We want the biaxial strain in the (001) plane at which Al2GaIn3Sb6 (P-4m2) has a minimum direct gap of 1.07 eV. A tolerance of 0.01 eV is allowed. The runs use HSE06 in VASP 6.6.1. The structures used here come from an earlier relaxation with PBEsol. Runs are possible only at -2, -1, 0, +1 and +2 %.

Starting at +2 % gives 0.81 eV. As the first run was made at an end of the range and fell short, there is just one direction left to explore. Trying +1 % gives 0.94 eV. The last two runs define a straight line. It meets the target at roughly 0.0 %. At 0 %, the nearest setting, we get 1.03 eV. The value moved the right way. It is still short of the target. At -1 %, further on, it is 1.07 eV. Close enough. The search stops after four runs.